## Searching among crystals of space group R3m that contain sulfur for a chosen minimum direct gap

Which of these 10 crystals of space group R3m that contain sulfur has a minimum direct gap of 1.855 eV, within 0.040 eV? To find out, we calculate the minimum direct gap candidate by candidate, with r2SCAN+D3(BJ) in GPAW. Earlier calculations provide the mean nearest-neighbour distance of every candidate, which we collect here.

| candidate | mean nearest-neighbour distance (Å) |
|---|---|
| Ga2SeS | 2.398 |
| CdSnS2 | 2.534 |
| GaS | 2.336 |
| GaInSeS | 2.491 |
| SnSeS | 2.672 |
| MoS2 | 2.400 |
| WSeS | 2.448 |
| ZrSeS | 2.621 |
| TiSeS | 2.477 |
| WS2 | 2.404 |

Among crystals of space group R3m that contain sulfur, a larger mean nearest-neighbour distance has mostly gone together with a smaller minimum direct gap in earlier results. This helps us decide which candidate to try next.

For GaS, the first crystal we calculate, the minimum direct gap is 2.210 eV. This is too high, so we turn to a crystal with a larger mean nearest-neighbour distance: WS2, whose mean nearest-neighbour distance is 2.404 Å. It gives 1.980 eV. The last two results give a linear estimate. The target should lie at a mean nearest-neighbour distance of about 2.441 Å. Among those left, WSeS is closest at 2.448 Å. It yields 1.839 eV. This crystal is the one we were looking for, so the search ends here.